Target for Al2NiRu (P4/mmm): a mean nearest-neighbour distance of 2.578 Å, within 0.002 Å. I vary the biaxial strain in the (001) plane and calculate each setting with MACE-MPA-0 in MACE 0.3.16. Runs are possible at -1.6, -0.8, 0, +0.8 and +1.6 % only, so I have to work with those points.

I start at 0 %, which gives 2.560 Å.

The last result is too low, and stretching a crystal usually moves its atoms apart. I therefore chose +1.6 % as the next setting. Result: 2.579 Å. That is inside the tolerance, and I need no further runs.